**Finding the biaxial strain in the (001) plane that gives AlFe3Ni3Sb (Amm2) its target mean nearest-neighbour distance**

The question for AlFe3Ni3Sb (Amm2) is at which biaxial strain in the (001) plane its mean nearest-neighbour distance reaches 2.5106 Å, within 0.0010 Å. We answer it with SevenNet-l3i5 calculations in SevenNet. The choice is restricted to the settings we can actually run, which are -1.5, -0.75, 0, +0.75 and +1.5 %.

First up is 0 %, giving 2.5050 Å. So far the result is too low. We know that stretching a crystal usually moves its atoms apart, so that points to +0.75 % as the next setting. It gives 2.5106 Å. The search ends here, since this is within the tolerance. Total: two runs.